Screening films that contain indium for a target ionisation energy

This search looks for a crystal with an ionisation energy of 5.62 eV, within 0.04 eV, among 12 films that contain indium. Each candidate is calculated separately with PBE as implemented in GPAW 26.7.0.

The mean nearest-neighbour distance of each candidate is known from earlier calculations and is listed below.

| candidate | crystal structure | film | mean nearest-neighbour distance (Å) |
|---|---|---|---|
| GaIn2SbAs2(11-20) | P3m1 | 6.6 Å | 2.608 |
| AlIn2Sb3(100) | I-4m2 | 4.6 Å | 2.741 |
| InAs(110) | zinc blende | 10.9 Å | 2.659 |
| Al2InAs3(11-20) | P3m1 | 6.2 Å | 2.499 |
| Ga3In2As5(100) | Imm2 | 8.4 Å | 2.520 |
| In5As2P3(100) | Imm2 | 6.4 Å | 2.579 |
| In2Ge2O7(110) | C2/m | 16.0 Å | 1.852 |
| ZnIn2Se4(101) | I-42m | 15.7 Å | 2.514 |
| Al2GaIn2As5(010) | Cm | 4.2 Å | 2.472 |
| AlInCu2O4(010) | C2/m | 4.6 Å | 1.872 |
| TiInAs2(11-20) | P3m1 | 6.3 Å | 2.552 |
| In2O3(0001) | R-3c | 4.9 Å | 2.047 |

Within films that contain indium, earlier results associate a larger mean nearest-neighbour distance mostly with a lower ionisation energy, which guides the choice.

Starting with TiInAs2(11-20), the calculated ionisation energy is 4.86 eV. As the result lies below the target, In2O3(0001) is chosen next for its smaller mean nearest-neighbour distance of 2.047 Å. It yields 5.63 eV. The value is within the tolerance of the target, so this is the crystal that was looked for, and two runs were needed.